Let's search 13 crystals of space group C2 for one whose density comes to 5.60 g/cm³, within 0.05 g/cm³, calculating one candidate at a time with r2SCAN in VASP. Already known for each candidate is its mean atomic mass, shown below.

```
candidate    mean atomic mass (u)
ZnCu2SnSeS3                    61
Al2GaAg3Se6                    77
Si3Ge3N8                       30
HfSnSe2S2                      87
Cd4Sb6ICl                     112
BaCa3Pd2O6                     47
GaIn3Te2Se2                   103
YScN2                          40
Cd4Ge3SnAs8                    87
In2Ag2Te3S                    108
ZrSnO4                         46
MgZn2CdO4                      41
Mg2SiSnN4                      31
```

We can lean on earlier results here. For crystals of space group C2, a higher mean atomic mass mostly comes with a higher density.

First up is YScN2, at 5.13 g/cm³. Below the target. Next is ZnCu2SnSeS3, whose mean atomic mass is higher at 61 u, giving 4.90 g/cm³. So ZnCu2SnSeS3 is a step the wrong way, which tells us there's more to this than the mean atomic mass. Since the value is too low, a higher mean atomic mass is needed. HfSnSe2S2 has 87 u and gives 4.63 g/cm³. That didn't go as expected. With HfSnSe2S2 we landed further from the target, so clearly the mean atomic mass isn't all that matters. To bring the value up, the next choice has a higher mean atomic mass: Cd4Sb6ICl, at 112 u, giving 5.55 g/cm³. So this is the crystal we were looking for.